We want the density of LaAlAu3Si (P2/m) to be 11.28 g/cm³, within 0.01 g/cm³, and vary the strain along [100] under uniaxial stress to get there. The calculations use PET-MAD-S 1.6 in UPET. The available settings are -4.5, -3, -1.5 and 0 %. Runs at other values are not possible.

A first calculation at 0 % gives 11.09 g/cm³. The value so far is too low. Since stretching a crystal usually lowers its density, the next setting should lie on the side that corrects this, so the next run uses -1.5 %. It gives 11.16 g/cm³. From the last two results, a straight line meets the target at roughly -4.1 %. The run at -4.5 %, the closest available, gives 11.28 g/cm³. The result falls within the tolerance. No further runs are needed.